At what strain along [0001] under uniaxial stress does the uniaxial stress of MgAl2GeC (P3m1) reach 0.680 GPa, within 0.200 GPa? Calculations with PET-OMat-S in UPET 0.3.1 answer this question. The settings open to calculation are -2.4, -1.2, +1.2 and +2.4 %.

At -2.4 %, the calculation yields -2.280 GPa. The value so far is too low. It is known that more stretching needs more tensile stress. The next setting is therefore +1.2 %, on the side this points to. It gives 0.813 GPa. With this result the target is met within the tolerance. In total the search took two runs.